Which biaxial strain in the (001) plane gives Al5GaN6 (Cm) a strain normal to the plane of 0.7 %? We accept any result within 0.1 %. To find out, we run PET-MAD-S 1.6 calculations in UPET. Keep in mind that only a few settings are available. They are -2, -1, +1 and +2 %.

We begin at +2 %. The first run gives -1.3 %.

The current value is too low. Here the physics helps, since a crystal that is stretched in a plane usually gets thinner across it. The next setting is therefore +1 %. It gives -0.6 %.

Let us use a straight line through the last two results. It suggests about -0.9 %. The closest setting we can run is -1 %. The result there is 0.7 %.

That is what we wanted. The target of 0.7 % is reached within the tolerance, and the search ends after three runs.